**Identifying a crystal among crystals that contain nitrogen with a required band gap**

This brief records a search among 8 crystals that contain nitrogen for a band gap of 4.381 eV (tolerance 0.100 eV). Each candidate is calculated in turn with GPAW at the GLLB-SC level. The structures used here are those obtained from an earlier relaxation with PBEsol. The mean atomic mass of each candidate is already known and is listed below.

\begin{tabular}{lrr}
\hline
candidate & structure & mean atomic mass (u) \\
\hline
Y3InN4 & Cmmm & 55 \\
HfSi2N4 & R3m & 42 \\
Ca2MgHgI2N2 & Cmm2 & 73 \\
AlB3N4 & Cm & 14 \\
BaHfN2 & R3m & 86 \\
ScAl2GaN4 & P-42m & 28 \\
AlB2N3 & I-4m2 & 15 \\
B3PN2 & I-4m2 & 15 \\
\hline
\end{tabular}

The selection is guided by a trend seen in earlier results for crystals that contain nitrogen: those with a higher mean atomic mass tend to have a smaller band gap.

The search starts with AlB3N4, and the result is 7.238 eV. The value lies above the target. Moving to a higher mean atomic mass, the next choice is Y3InN4 (mean atomic mass: 55 u), with the result 2.566 eV. A linear estimate places the target at a mean atomic mass of about 39 u. The closest remaining choice, HfSi2N4 with 42 u, returns 4.423 eV. This candidate satisfies the target within the tolerance, which completes the search after three runs.